### Finding the strain along [0001] under uniaxial stress that gives Hf2Ti2C3N (R-3m) the wanted density

The aim is to find the strain along [0001] under uniaxial stress at which Hf2Ti2C3N (R-3m) reaches a density of 9.71 g/cm³, to within 0.02 g/cm³. We use PET-OMAD-S calculations, run in UPET 0.3.1. The settings we can compute are limited to -3, -1.5, 0, +1.5 and +3 %.

At 0 %, the first run gives 9.55 g/cm³. The value so far is too low. Since stretching a crystal usually lowers its density, the next setting to try is -3 %, which gave 9.71 g/cm³. This is close enough to the target of 9.71 g/cm³, and the search ends after two runs.